### Protocol: selecting one of the crystals of space group P-3m1 by its effective electron mass

Aim: a crystal among 8 crystals of space group P-3m1 with an effective electron mass of 0.61 mₑ, within 0.01 mₑ. Method: PW91 in SIESTA 5.4.2, one candidate at a time. For each candidate the minimum direct gap is available from earlier calculations and is listed here.

| candidate | minimum direct gap (eV) |
|---|---|
| Y2InN3 | 1.938 |
| Mg3P2 | 1.685 |
| KAgBr2 | 2.465 |
| CsAgCl2 | 2.801 |
| Na5LiF6 | 6.247 |
| K5LiF6 | 6.005 |
| KAgCl2 | 2.840 |
| RbAgCl2 | 2.744 |

For crystals of space group P-3m1, earlier results show the minimum direct gap and the effective electron mass mostly rising together: a larger minimum direct gap, a larger effective electron mass. I choose the candidates with this in mind.

My first calculation is for CsAgCl2. It gives 0.36 mₑ.

With the result below the target, I go to a larger minimum direct gap and calculate Na5LiF6 (6.247 eV). It gives 0.61 mₑ.

This is the crystal sought. The search is complete.